**Selection from films that contain lead by ionisation energy**

This search looked among 13 films that contain lead for one with an ionisation energy of 5.32 eV, within 0.04 eV, calculating one candidate after another with HSEsol in VASP. The structures used here came from an earlier relaxation with PBEsol. The table below lists the band gap of each candidate, taken from earlier calculations.

| candidate | crystal structure | film | band gap (eV) |
|---|---|---|---|
| Pb4TeSe3(100) | C2/m | 21.4 Å | 0.9 |
| Pb5Te4Se(11-20) | R-3m | 9.0 Å | 1.3 |
| Li2MgPb(0001) | P6_3/mmc | 4.3 Å | 0.7 |
| SnPbSeS(11-20) | R3m | 6.3 Å | 0.6 |
| CdPbTeSe(11-20) | R3m | 6.4 Å | 2.2 |
| Pb2SeS(100) | Pmn2_1 | 4.3 Å | 2.2 |
| SnPbTeSe(11-20) | R3m | 6.6 Å | 0.6 |
| SnPb2S3(100) | Immm | 8.3 Å | 1.5 |
| Pb2TeS(010) | – | 8 Å, S at the surface | 1.0 |
| Sr3Pb2S5(001) | – | 15 Å, Pb at the surface | 1.9 |
| PbTe(001) | rock salt | 6.4 Å | 1.6 |
| PbF2(001) | P2_12_12_1 | 12.1 Å | 5.4 |
| SnPbSe2(11-20) | R-3m | 4.3 Å | 1.7 |

The choice was guided by earlier results for films that contain lead, in which a larger band gap mostly went with a higher ionisation energy. The calculation for PbTe(001), taken first, gave 4.82 eV. The value was below the target. A larger band gap was needed, and Pb2SeS(100), at 2.2 eV, gave 5.30 eV. The target was met by Pb2SeS(100), at 5.30 eV, after two runs.